For LaH2 (fluorite), the biaxial strain in the (001) plane is varied until the density comes to 5.12 g/cm³ within 0.01 g/cm³, with each run calculated by PBE in VASP 6.6.1. The available settings are -1, -0.5, 0, +0.5 and +1 %, and runs at settings in between are not possible.

Starting at 0 %, the calculation gives 5.18 g/cm³.
At present the value is too high. Physics tells us that stretching a crystal usually lowers its density, so +1 % comes next. Its result is 5.13 g/cm³.
With this result inside the tolerance, no further runs are needed.